Matching a wanted mean nearest-neighbour distance within a set of crystals that contain iridium

We look for a mean nearest-neighbour distance of 2.480 Å, within 0.020 Å, among 13 crystals that contain iridium. Each candidate is calculated separately. The method is r2SCAN, the program VASP.

The known values of the mean atomic mass are these:

```
candidate      structure  mean atomic mass (u)
Ni3IrSiGe3            Pm                  76.8
IrW2MoO8            Cmm2                  65.3
Nb3Ir3Si2GeSn         Pm                 110.3
NiIr              P4/mmm                 125.5
Ga4NiIr3           Im-3m                 114.3
CoCu4IrWMo          Amm2                  98.1
CoIrSi          P6_3/mmc                  93.1
Hf4CoIr3Sb4        P-43m                 153.0
HfMnIrGe           F-43m                 124.6
CuIrMo2             Pmm2                 111.9
TiNbIr6            P-6m2                 161.8
PtIr                R-3m                 193.7
Lu4Zn2CuIr          R-3m                 135.8
```

For crystals that contain iridium, earlier results link mean atomic mass and mean nearest-neighbour distance. Where the mean atomic mass is higher, the mean nearest-neighbour distance is mostly larger too. This helps us pick candidates.

We start with Ga4NiIr3. The result is 2.602 Å. The result is too high. A crystal with a lower mean atomic mass should help. We choose CoIrSi, at 93.1 u, and get 2.395 Å. Linear estimate puts the mean atomic mass at about 101.8 u, so CoCu4IrWMo (98.1 u) is next. It gives 2.486 Å. We have found a match. CoCu4IrWMo gives 2.486 Å.